Search among crystals of four elements for a given band gap

Sought: a crystal, out of 9 crystals of four elements, whose band gap is within 0.100 eV of 3.321 eV. Method: WC. Program: Quantum ESPRESSO 7.5. One candidate per run. Structures: relaxed with PBEsol prior to the calculations reported here. The mean atomic mass of each candidate is already known:

| candidate | mean atomic mass (u) |
|---|---|
| Zr4Zn3SnO12 (Im-3) | 43.6 |
| NiAuPdSn (P3m1) | 120.2 |
| ZrSnPb2O6 (Pmm2) | 72.0 |
| LiNbBi2O6 (Pm) | 61.4 |
| Li2TaSbO6 (R-3) | 41.3 |
| YCuSO (R3m) | 50.1 |
| La2Si3N4O3 (P-42_1m) | 38.8 |
| YZrHCl (R3m) | 54.1 |
| Zr2HfTiO8 (Pm) | 44.7 |

Among crystals of four elements, a higher mean atomic mass mostly goes with a smaller band gap, according to earlier results. The choice of the next candidate follows this trend. Run 1: LiNbBi2O6, band gap 2.470 eV. Since the result falls short of the target, the search turns to Zr2HfTiO8, whose mean atomic mass is lower, at 44.7 u. Its result is 3.359 eV. This meets the target within the tolerance, and the search among the crystals ends here.